Search for a target band gap among crystals that contain germanium

Which of 15 crystals that contain germanium has a band gap of 0.480 eV, within 0.030 eV? To answer this, the band gap is calculated for one candidate at a time with vdW-DF-C09 in SIESTA 5.4.2. The crystal structures were relaxed beforehand with rev-vdW-DF2. The mean atomic mass is already known for every candidate and is listed below.

| candidate | structure | mean atomic mass (u) |
|---|---|---|
| Ge3Sn4Pb4C5 | P3m1 | 98.85 |
| CuGeSb2Te5 | P3m1 | 113.08 |
| MgGeO2 | Amm2 | 32.23 |
| GeBi2Te4 | R3m | 143.00 |
| Hf4Ge3Pb4C5 | P3m1 | 113.79 |
| GeSb2Te4 | R3m | 118.08 |
| GaGe2SbTe5 | P3m1 | 108.30 |
| GeBi2Te3Se | R3m | 136.05 |
| ScGe2SbSe5 | P3m1 | 78.54 |
| AlGe2SbSe5 | P3m1 | 76.54 |
| Ta4Ge3Pb4C5 | P3m1 | 114.41 |
| GeSnTeSe | Pmn2_1 | 99.48 |
| Zr4Ge3Pb4C5 | P3m1 | 91.98 |
| GeSe | R3m | 75.80 |
| Ge2TeSe | Pmc2_1 | 87.96 |

Guided by earlier results for crystals that contain germanium, in which a higher mean atomic mass mostly came with a smaller band gap, the search picks its candidates accordingly. The search starts with CuGeSb2Te5, whose band gap is found to be 0.000 eV. A lower mean atomic mass is needed after this low result, and GeSe, at 75.80 u, is calculated next, giving 0.484 eV. That crystal meets the target of 0.480 eV, and the search stops here.